Calculations with r2SCAN in GPAW are used to determine the pressure at which the lattice parameter b of WCS (C2/m) equals 3.093 Å, within 0.002 Å. Calculations are available only at the following settings: 0, 2.5, 5, 7.5 and 10 GPa.

Run 1 is made at 5 GPa and gives 3.070 Å. It is known that pressure usually shortens the lattice parameters. As the value was too low, the search moved to 0 GPa, and the result was 3.092 Å. This lies within the tolerance of the target value, and the search ends here.